### Adjustment of pressure to reach a specified mean nearest-neighbour distance for InP (zinc blende)

A target mean nearest-neighbour distance of 2.571 Å for InP (zinc blende), within 0.002 Å, is approached by varying the pressure, with each run computed using GFN1-xTB in tblite. The accessible settings were limited to 0, 1, 2 and 3 GPa, and no intermediate values were considered.

The search is started at 1 GPa, where 2.575 Å is obtained. The current value was too high. Given that pressure usually brings the atoms closer together, a run at 2 GPa was carried out, and 2.564 Å was found. No setting meets the tolerance. The neighbouring settings 1 GPa and 2 GPa give results either side of the target of 2.571 Å, but neither lies close enough. The nearer is 1 GPa, with 2.575 Å, and a straight line between the two results reaches 2.571 Å at about 1.4 GPa.